Question: at which biaxial strain in the (11-20) plane does the mean nearest-neighbour distance of Ge2SiN4 (R3m) reach 1.8826 Å, within 0.0020 Å? Answered with PBEsol calculations in Quantum ESPRESSO 7.5. Only the settings 0, +1.5, +3 and +4.5 % are open for runs.

Run 1 at 0 % yields 1.8669 Å. Current value: too low. It is known that stretching a crystal usually moves its atoms apart. This points to +3 % as the next setting, and it gives 1.8998 Å.

The last two points put the target near +1.4 % on a straight line. Run at +1.5 %, the nearest available, gives 1.8837 Å. That lies close enough to the target of 1.8826 Å, and the search stops here after three runs.